The task is to find, among 10 crystals that contain vanadium, a crystal with a density of 8.1 g/cm³ within 0.3 g/cm³. We calculate one candidate after another with PBEsol, using VASP 6.6.1.

The following table gives the mean atomic mass for each candidate, which is known before the search.

\begin{tabular}{lrr}
\hline
candidate & structure & mean atomic mass (u) \\
\hline
ScVO4 & Cmcm & 26.65 \\
Ta2VW3 & Cmmm & 160.73 \\
V4CrN5 & I4/m & 32.58 \\
HfVMoC2 & R3m & 69.88 \\
Ti2NbVS8 & P2/m & 41.34 \\
Ti2TaNbV2N6 & C2 & 46.29 \\
Hf2TaVO8 & Cmm2 & 59.74 \\
NbVC2 & C2/m & 41.97 \\
Hf2VRu & P4/mmm & 127.25 \\
VWSi3Ge & P4mm & 65.28 \\
\hline
\end{tabular}

Earlier results show a trend for crystals that contain vanadium. When their mean atomic mass is higher, their density is mostly higher as well, so I let this guide the choice.

The first candidate is Ta2VW3, and its density is 16.9 g/cm³. Since the last value is too high, the next candidate is HfVMoC2, with a lower mean atomic mass of 69.88 u. We obtain 9.8 g/cm³. A straight line through the last two results places the target at a mean atomic mass of about 48.13 u. Of the remaining candidates, Ti2TaNbV2N6 comes closest (46.29 u), and it gives 8.1 g/cm³. That is close enough to 8.1 g/cm³, and the search ends with this crystal.